We search 14 crystals that contain niobium for a crystal with a formation energy of -2.65 eV/atom, accepting deviations up to 0.10 eV/atom. Each candidate is calculated separately with PBE in GPAW 26.7.0.

The following table lists the mean nearest-neighbour distance of each candidate, as known from earlier calculations.

```
candidate    structure  mean nearest-neighbour distance (Å)
NbN            WC type                               2.2307
NbNiSi          P4_222                               2.4404
ZrNbC2          P4/mmm                               2.2865
TiTaNb2O8           Pm                               1.9943
Nb2O5             Pbam                               1.8427
Na2NbZnO4        P-6m2                               2.0337
HfNb3Si3Ge          Pm                               2.5508
NbAg3       Cu3Au type                               2.9550
NbCu            P4/nmm                               2.6771
TiTa2Nb2C5          Cm                               2.2025
NbV          CsCl type                               2.7426
TiNbAl4           F222                               2.7517
Ti3Nb             Amm2                               2.8256
Ba2ZrNbO6       P4/mmm                               2.2426
```

In earlier results for crystals that contain niobium, those with a larger mean nearest-neighbour distance have mostly shown a higher formation energy too, and the selection of candidates relies on this. The calculation for TiNbAl4, the first candidate, yields -0.17 eV/atom. Since the result lies above the target, we turn to a crystal with a smaller mean nearest-neighbour distance, namely TiTaNb2O8 at 1.9943 Å. It gives -2.68 eV/atom. With this value inside the tolerance, the crystal sought has been found, and the search ends after two runs.